We look among 13 crystals that contain gallium for one with an effective electron mass of 0.09 mₑ, within 0.01 mₑ. Each candidate is calculated separately with r2SCAN in the unnamed code. From earlier calculations we have the following values of band gap for the candidates.

| candidate | structure | band gap (eV) |
|---|---|---|
| MgAlGaSe4 | I-4 | 2.933 |
| NaGaS2 | I-42d | 3.280 |
| YSc4GaN6 | Cmmm | 0.607 |
| AlGaIn2O6 | Pm | 2.464 |
| AlGaInAsP2 | Cm | 1.431 |
| Li2GaInO4 | C2/m | 3.577 |
| Al4Ga4Si3GeO20 | P1 | 4.466 |
| AlGa2Sb2As | C222_1 | 0.788 |
| AlGa5As2P4 | P3m1 | 0.722 |
| Al2GaInCu4O8 | C2/m | 1.574 |
| GaCd2AgSe4 | I-42m | 0.886 |
| Y4AlGaAs6 | P3m1 | 0.787 |
| AlGa10InAs2P10 | P1 | 0.808 |

Earlier results for crystals that contain gallium show that those with a larger band gap mostly have a larger effective electron mass. We use this to decide which candidate to try next.

Our first candidate, AlGaInAsP2, gives 0.15 mₑ. That is too high, so the next candidate has a smaller band gap: GaCd2AgSe4, with 0.886 eV. It gives 0.10 mₑ. We have found the crystal we were looking for, after two runs.